Which of these 14 crystals of two elements has a maximum zone-centre phonon frequency without LO shift of 203 cm⁻¹, give or take 40 cm⁻¹? One candidate at a time, r2SCAN+D4 calculations in the unnamed plane-wave code answer that. For each candidate, the mean nearest-neighbour distance is available from earlier calculations:

| candidate | structure | mean nearest-neighbour distance (Å) |
|---|---|---|
| SiSe2 | C222_1 | 2.28 |
| AcCl3 | P6_3/m | 3.02 |
| Si3N4 | Fd-3m | 1.80 |
| MgSe | zinc blende | 2.57 |
| InAg3 | Cu3Au type | 2.95 |
| AcI3 | P6_3/m | 3.42 |
| GaS | P6_3/mmc | 2.33 |
| Bi5Sb3 | R3m | 3.00 |
| BN | wurtzite | 1.56 |
| In2Te5 | I4/m | 2.86 |
| AlN | wurtzite | 1.88 |
| InSe | Pnnm | 2.64 |
| Si3N4 | P31c | 1.72 |
| GaSe | P6_3/mmc | 2.44 |

For crystals of two elements, earlier results suggest that a larger mean nearest-neighbour distance usually comes with a lower maximum zone-centre phonon frequency without LO shift, so the choice follows that trend.

1. First up is GaSe, which gives 310 cm⁻¹.
2. That is too high, so a crystal with a larger mean nearest-neighbour distance comes next: InSe, whose mean nearest-neighbour distance is 2.64 Å. It gives 236 cm⁻¹.

With that, the search is over, since this crystal meets the target within tolerance.